### Tuning the maximum zone-centre phonon frequency without LO shift of TiTaNb2C4 (P2/m) by strain along [010] under uniaxial stress

Using UPET 0.3.1 with PET-MAD-S 1.6, runs at several values of the strain along [010] under uniaxial stress are made until the maximum zone-centre phonon frequency without LO shift of TiTaNb2C4 (P2/m) is within 1 cm⁻¹ of 669 cm⁻¹. Runs are available only at the following settings: 0, +1.2, +2.4 and +3.6 %.

A first run at 0 % yields 655 cm⁻¹. The search started at one end of the range of settings. That first value was too low, so the search has to head the other way. Trying +1.2 % gives 656 cm⁻¹. Going the same way a bit further, the run at +2.4 % gives 661 cm⁻¹. Drawing a straight line through the last two results puts the target near +4.3 %. The closest setting on offer is +3.6 %, and it gives 669 cm⁻¹. This is close enough to 669 cm⁻¹, so no further runs are needed.

The following table gathers every run described so far, listed in the order they were done.

```json
[
  {"strain (%)": 0, "max. phonon at Γ, no LO shift (cm⁻¹)": 655},
  {"strain (%)": 1.2, "max. phonon at Γ, no LO shift (cm⁻¹)": 656},
  {"strain (%)": 2.4, "max. phonon at Γ, no LO shift (cm⁻¹)": 661},
  {"strain (%)": 3.6, "max. phonon at Γ, no LO shift (cm⁻¹)": 669}
]
```